### Which of the films with (110) faces reaches a given ionisation energy

This section searches 10 films with (110) faces for an ionisation energy of 5.622 eV within 0.100 eV. Each candidate is calculated in turn with HSE03 in VASP. For the structures, we rely on a prior relaxation with PBE. For each candidate, the band gap is already known from earlier calculations:

| candidate | crystal structure | film | band gap (eV) |
|---|---|---|---|
| MgO(110) | rock salt | 22.5 Å | 3.24 |
| Mg2As2O7(110) | C2/m | 15.5 Å | 4.82 |
| Sb4Te3Se3(110) | C2/m | 14.0 Å | 0.87 |
| CdBiS2Br(110) | C2/m | 7.8 Å | 2.67 |
| CsRbClF(110) | P4mm | 12.6 Å | 5.64 |
| RbKIBr(110) | P4/mmm | 10.6 Å | 4.78 |
| GaSb(110) | zinc blende | 13.2 Å | 0.86 |
| InSb(110) | zinc blende | 9.4 Å | 1.13 |
| Li3As(110) | Fm-3m | 15.2 Å | 1.59 |
| BN(110) | zinc blende | 9.0 Å | 3.45 |

Among films with (110) faces, a larger band gap mostly goes with a higher ionisation energy, according to earlier results. The search uses this to pick the next candidate.

The first candidate is GaSb(110), and its ionisation energy comes out as 4.764 eV. The value falls short of the target, so we move to Li3As(110), whose band gap of 1.59 eV is larger. It gives 4.267 eV. Contrary to the rule of thumb, Li3As(110) takes the result further from the target, which shows that the band gap is not all that counts. Since the result is too low, the next candidate has a larger band gap. We choose MgO(110) (3.24 eV) and obtain 5.599 eV. With this value within the tolerance, the search has found its crystal after three runs.